### Search over the biaxial strain in the (0001) plane for a target density of TaNbCo4 (P-6m2)

To locate the biaxial strain in the (0001) plane giving a density of 11.2 g/cm³ (within 0.1 g/cm³) for TaNbCo4 (P-6m2), a series of PBEsol calculations was run in Quantum ESPRESSO 7.5. The grid of settings comprised -2.4, 0, +1.2 and +2.4 % only.

The first run, at +1.2 %, gave 11.4 g/cm³. The value obtained so far was too high. Since stretching a crystal usually lowers its density, the next run used +2.4 %, which gave 11.2 g/cm³. The value was within the tolerance, and the search was complete after two runs.